Screening sheets that contain bromine for a given ionisation energy

The aim is to find, among 16 sheets that contain bromine, one whose ionisation energy equals 4.6 eV within 0.1 eV. Candidates are calculated one at a time with HSE06, using VASP 6.6.1. All structures used here were relaxed beforehand with PBE+D3(BJ). Earlier calculations give the band gap for every candidate, as listed in the following table.

| candidate | form | band gap (eV) |
|---|---|---|
| MgCdBr2Cl2 | single layer | 4.922 |
| Mg2BrCl3 | 2 layers | 6.762 |
| Bi4BrCl3O4 | single layer | 3.623 |
| SbBr3 | 2 layers | 3.061 |
| TiIrBr6 | single layer | 2.493 |
| AuBr | 3 layers | 2.611 |
| ZrBrN | single layer | 2.640 |
| SbBrO | single layer | 2.596 |
| LiCuBr2 | single layer | 4.133 |
| MgBr2 | 2 layers | 5.900 |
| MgGeBr6 | 2 layers | 2.540 |
| NbSe2Br2 | single layer | 2.007 |
| Nb3Br8 | 2 layers | 0.317 |
| TiBrN | single layer | 1.621 |
| MoTe4Br | 2 layers | 1.433 |
| GaCuBr4 | 3 layers | 1.579 |

The choice of candidates follows a trend from earlier results for sheets that contain bromine: a larger band gap mostly comes with a higher ionisation energy.

Mg2BrCl3 is calculated first and gives an ionisation energy of 8.7 eV. Since the result exceeds the target, the next candidate has a smaller band gap. This is Nb3Br8 (0.317 eV), which gives 4.6 eV. Nb3Br8 gives 4.6 eV, which meets the target, and the search ends.